How to tune the in-plane stress of Pd (hcp) through the biaxial strain in the (10-10) plane

At which biaxial strain in the (10-10) plane does the in-plane stress of Pd (hcp) reach 3.50 GPa? We allow a tolerance of 0.30 GPa and find the answer with r2SCAN calculations in VASP. Only the following settings are open to us for calculations: -2, -1, +1 and +2 %. Any answer must come from one of these.

To start, we run the calculation at +1 %. It gives 1.70 GPa.

Let us use what we know from physics. The current value is too low, and more stretching needs more tensile stress. That points us toward +2 %, and the calculation gives 3.49 GPa. Because this is within the tolerance, the search is finished after two runs.